For 13 crystals of space group Cm that contain sulfur, the aim is to find one with a formation energy of −0.339 eV/atom (tolerance 0.030 eV/atom). The formation energy was obtained one candidate at a time, using PBE+D3(BJ) in GPAW. For each candidate, volume per atom is already known from earlier calculations and is listed here:

\begin{tabular}{lr}
\hline
candidate & volume per atom (Å³) \\
\hline
InBi2SbS6 & 23.6 \\
Bi4TeSeS4 & 27.3 \\
ReMo3S8 & 16.9 \\
Bi4TeSe3S2 & 28.2 \\
YBi2SbS6 & 24.9 \\
W3Se2S4 & 18.1 \\
HfSn2Se5S & 24.8 \\
Bi6Te4Se3S2 & 29.8 \\
ZrMo2S6 & 18.2 \\
Ga4Te2SeS & 26.5 \\
Hf5Se7S3 & 23.6 \\
Ta2Se3S & 20.7 \\
In6Te2SeS3 & 29.4 \\
\hline
\end{tabular}

Since earlier results for crystals of space group Cm that contain sulfur show that a higher formation energy is mostly found together with a larger volume per atom, the candidates were chosen accordingly. The search begins with ReMo3S8. Its formation energy comes out as −0.867 eV/atom. To bring the result up, InBi2SbS6 was tried, having a larger volume per atom of 23.6 Å³. It gives −0.444 eV/atom. A linear estimate from the last two results places the target near a volume per atom of 25.3 Å³. The closest remaining candidate is YBi2SbS6, at 24.9 Å³, which gives −0.881 eV/atom. The result for YBi2SbS6 moved away from the target, against the rule of thumb, so volume per atom is evidently not all that matters. The search is continued. To bring the result up, Bi6Te4Se3S2 was tried, having a larger volume per atom of 29.8 Å³. It gives −0.329 eV/atom. This is therefore the crystal that was being looked for, with the target of −0.339 eV/atom met within tolerance.